# Matching a wanted transverse speed of sound within a set of crystals that contain gallium

Which of 13 crystals that contain gallium has a transverse speed of sound of 2.650 km/s, within 0.100 km/s? The transverse speed of sound is calculated for one candidate at a time, with r2SCAN in the unnamed plane-wave code. The table below shows the volume per atom for each candidate. The values come from earlier calculations.

```
candidate          volume per atom (Å³)
Ga2HgTe4 (I-42m)                   32.4
Ga3As2P (I-4m2)                    21.9
Sc2AlGaN4 (Cm)                     10.2
Al2Ga2SbAs2P (P2)                  23.7
Al2Ga2AsP3 (Fmm2)                  21.0
Ga2In2AsP3 (Cmm2)                  23.5
Al2GaN3 (Cmc2_1)                   10.7
AlGa2Sb3 (I-4m2)                   29.1
Ga2In2SbP3 (Cmm2)                  25.0
ScGa11Ge6O30 (P1)                  11.2
LiGa2 (fluorite)                   17.1
LuGaIn2O6 (P-6m2)                  12.8
Ga3AlN4 (Pm)                       11.1
```

Among crystals that contain gallium, a larger volume per atom mostly goes with a lower transverse speed of sound. This follows from earlier results and guides the search.

The first candidate is Ga3As2P. Its transverse speed of sound comes out at 3.212 km/s.

The value exceeds the target. Ga2In2SbP3, whose volume per atom is larger at 25.0 Å³, is calculated next. It gives 2.788 km/s.

Too high. A crystal with a larger volume per atom is next. AlGa2Sb3 has 29.1 Å³ and gives 2.587 km/s.

The result is close enough to the target of 2.650 km/s. This crystal is the answer, found after three runs.